# Finding the share of Bi replaced by Y that gives BiSe (rock salt) a chosen volume per atom

The task is to find the share of Bi replaced by Y at which BiSe (rock salt) has a volume per atom of 27.043 Å³, give or take 0.200 Å³. We use MACE-MPA-0 in MACE and try one setting after another. Only 0, 25, 50, 75 and 100 % are available as settings for the runs, and any answer must be chosen from among them.

A first run at 100 % gives us 24.092 Å³. Since the first run sat at the edge of the available settings and its value was too low, all remaining candidates lie on one side. Of these, 50 % comes next, and it gives 26.944 Å³. That is close enough to 27.043 Å³, so the answer is 50 %, where the value is 26.944 Å³. Altogether we needed two runs.